Which pressure yields the wanted volume per atom for K2CuAs (Cmcm)

Runs with PET-MAD-S 1.6 in UPET 0.3.1 search for the pressure that brings the volume per atom of K2CuAs (Cmcm) to 26.288 Å³, within 0.200 Å³. The available settings are 0, 1.5, 3 and 4.5 GPa, and nothing in between can be run.

A first calculation at 0 GPa returns 27.748 Å³. The value so far is too high. Since pressure lowers the volume per atom, the next setting is 1.5 GPa. It gives 26.184 Å³.

That is within the tolerance of the target, so the search ends. Exactly 26.288 Å³ lies at about 1.40 GPa, interpolating between runs.